For Ba3Ti2SnO9 (P4/mmm), the pressure that gives a mean nearest-neighbour distance of 2.156 Å, within 0.003 Å, is sought here with PBE in VASP. The accessible settings are limited to 0, 4, 8 and 16 GPa, and no intermediate values can be run.

Starting at 0 GPa, the result is 2.186 Å.

It is known that pressure usually brings the atoms closer together. With the current value too high, the search moves to 8 GPa, and the run returns 2.154 Å.

The search is complete, since this value is within the tolerance.

An interpolation between the runs places exactly 2.156 Å at about 7.50 GPa.